Searching crystals that contain titanium for a chosen density

To find a crystal with a density of 5.876 g/cm³, within 0.100 g/cm³, among 15 crystals that contain titanium, we calculate the density of the candidates one by one, with SevenNet-0 in SevenNet 0.13.0.

For every candidate we already have the mean atomic mass, and the table gives it.

```
candidate            mean atomic mass (u)
Mg2TiGeO6 (R3)                         27
Ti2Cu3Ag (P3m1)                        66
Ti4Ru2CN (P-3m1)                       52
Ti3Al2Ga (C2/m)                        45
TiSnO4 (I-4m2)                         38
TiAl2Co2Ni (P-4m2)                     46
TiMoSi (P-62m)                         57
Hf2Ti2TaN5 (R3m)                       70
Ti3SnS8 (P-4m2)                        43
Ti2Al3Cu (Cm)                          40
HfTiNb2O8 (C222)                       45
Ti2CN (Pmmn)                           30
HfTi3O8 (P2)                           38
Ba3ZrTi2O9 (P4/mmm)                    50
BaCaTi2O6 (Imm2)                       37
```

Among crystals that contain titanium, a higher mean atomic mass has mostly gone with a higher density in earlier results. We use this to decide which candidate to try. For BaCaTi2O6, the first candidate, the density is 4.754 g/cm³. The result falls short of the target. Next comes HfTiNb2O8, with a higher mean atomic mass of 45 u, and it gives 5.634 g/cm³. From a linear estimate based on the last two results, the target lies at a mean atomic mass of about 47 u. The nearest remaining candidate, TiAl2Co2Ni with 46 u, gives 5.088 g/cm³. The result for TiAl2Co2Ni moved away from the target, against the rule of thumb, so the mean atomic mass is not all that counts. We continue with the search. We are below the target, so we move to a higher mean atomic mass and take Ba3ZrTi2O9 (50 u). The result is 5.897 g/cm³. The search is complete after four runs, since this crystal meets the requirement.